The aim is to find, among 14 crystals that contain oxygen, one with a density of 3.94 g/cm³ within 0.10 g/cm³. Candidates are calculated one by one using SevenNet-l3i5 in SevenNet 0.13.0. The table below gives the known mean atomic mass of every candidate.

| candidate | structure | mean atomic mass (u) |
|---|---|---|
| Ba2ScBiO6 | P4/mmm | 62.46 |
| RbLaZr2O6 | P4/mmm | 50.28 |
| Ca2ZrTiO6 | C2/m | 31.52 |
| Ba2SrTi3O9 | Cmmm | 43.32 |
| Hf2TiVO8 | P-1 | 48.65 |
| Si2As2O | Cmc2_1 | 44.40 |
| GeO2 | I4_1/amd | 34.88 |
| Sr3Cu2PbO6 | P-1 | 57.76 |
| Ca2MgZn3O6 | R3 | 33.05 |
| HfTi2WO8 | Imm2 | 48.84 |
| ZrNiO3 | R3c | 39.58 |
| CsCuO | I4/mmm | 70.82 |
| RuPbO4 | Cmmm | 62.04 |
| MgAl4CuO8 | F-43m | 23.13 |

In earlier results for crystals that contain oxygen, crystals whose mean atomic mass is higher mostly have a density that is higher as well. This trend steers the search. The first candidate is Ba2ScBiO6, with a calculated density of 6.67 g/cm³. As the value exceeds the target, a crystal with a lower mean atomic mass is chosen next. This is GeO2, at 34.88 u, and the result is 5.33 g/cm³. Too high. The next choice is MgAl4CuO8, whose mean atomic mass of 23.13 u is lower, and it yields 3.94 g/cm³. The value is close enough to 3.94 g/cm³, so this is the crystal required.